The target is a minimum direct gap of 1.01 eV, with a tolerance of 0.05 eV. There are 8 crystals of space group Imm2 that contain phosphorus to choose from. We calculate them one at a time, with LDA in VASP 6.6.1.

Each candidate has a known mean atomic mass. The following table lists them.

| candidate | mean atomic mass (u) |
|---|---|
| Al2GaAsP2 | 43 |
| Ga3PN2 | 45 |
| Al3AsP2 | 36 |
| Ga3AsP2 | 58 |
| In3AsP2 | 80 |
| P3N5 | 20 |
| AlIn2AsP2 | 66 |
| B3PN2 | 15 |

Here is a useful pattern from earlier results. Among crystals of space group Imm2 that contain phosphorus, the minimum direct gap is mostly smaller when the mean atomic mass is higher. This guides the search. Our first choice is Ga3AsP2. For it we obtain 1.38 eV. The target is lower than this. We move to a crystal with a higher mean atomic mass. That is AlIn2AsP2, at 66 u. The result is 1.03 eV. This crystal is the one we wanted. The search ends after two runs.